Finding a set Young's modulus among crystals that contain titanium

Target: a Young's modulus of 68.55 GPa, within 10.00 GPa. Candidates: 15 crystals that contain titanium. Each is calculated in turn with PET-OMAD-S in UPET 0.3.1. Known volume per atom, taken from earlier calculations, per candidate:

```
candidate         structure  volume per atom (Å³)
TiTaWC3                I4mm                 10.38
TiNbGe4                Amm2                 15.95
Ti2NbAl5               Pmm2                 15.75
TiIrSb         half-Heusler                 19.09
ZrTiC2                 Pmmn                 11.34
TiW4                   I4/m                 15.62
Zr2TiTaSi8             Amm2                 15.25
TiSnS4                 Imma                 21.05
Ti4Fe3Re              Im-3m                 13.08
ZrHfTi2Si4Ge4            C2                 15.76
Ti6AlInC2            P4/mmm                 14.49
TiVW2N2                Imm2                 11.41
TiTaNb2C2              P3m1                 13.51
TiAlN2                P-4m2                 11.25
TiRu              CsCl type                 14.10
```

For crystals that contain titanium, earlier results indicate that the Young's modulus is mostly lower where the volume per atom is larger. The search uses this to decide which candidate to try.

The first candidate is TiTaWC3. Its Young's modulus is 405.85 GPa. The result is above the target. TiSnS4 has a larger volume per atom (21.05 Å³) and is tried next. It gives 65.34 GPa. This is the one that was looked for, with the target of 68.55 GPa met.